A search of films with (001) faces for a target ionisation energy

Here we search 10 films with (001) faces for one with an ionisation energy of 4.83 eV, accepting a deviation of 0.07 eV. The calculations, made one candidate at a time, use PBE in VASP 6.6.1.

We start from earlier calculations, which provide the band gap of each candidate. The following table summarizes them.

```
candidate	crystal structure	film	band gap (eV)
Si(001)	diamond	16.3 Å, H-capped	0.9
NaBr(001)	rock salt	15.1 Å	4.2
TaNO(001)	P2_1/c	5.1 Å	1.8
Hf3W2O10(001)	–	8 Å, W at the surface	0.4
CaMgH4(001)	P2_1/m	12.0 Å	2.8
Mg2TeS(001)	–	12 Å, S at the surface	1.1
CsAgCl2(001)	Cmcm	5.8 Å	2.8
PbTe(001)	rock salt	9.8 Å	0.9
Nb3N5(001)	Cmcm	10.3 Å	0.9
MgO(001)	rock salt	6.4 Å	3.4
```

To choose among the candidates, we can draw on earlier results for films with (001) faces. In these, crystals with a larger band gap mostly have a higher ionisation energy.

We begin with Hf3W2O10(001). Its ionisation energy comes out as 3.90 eV. The result lies below the target. We therefore turn to TaNO(001), which has a larger band gap of 1.8 eV, and obtain 6.41 eV. The result lies above the target. We therefore turn to Si(001), which has a smaller band gap of 0.9 eV, and obtain 4.88 eV. With this result we have found the crystal we were looking for, and no further candidates need to be examined.